Calculations with PBEsol in VASP 6.6.1 are used to find out which biaxial strain in the (001) plane brings the in-plane stress of Si3Ge3N8 (C2) to 6.9 GPa, to within 1.0 GPa. Only a fixed set of settings is available for the runs, namely -3, -1.5, +1.5 and +3 %.

The search starts at +3 %, where the result is 13.2 GPa.

At this stage the value is too high. Since more stretching needs more tensile stress, the search moved to −1.5 %, and the calculation there gave −7.6 GPa.

The last two results suggest, using a straight line, that the target lies at about +1.6 %. The run at +1.5 %, the nearest available setting, gives 6.9 GPa.

The result is within the tolerance, so the search is complete after three runs.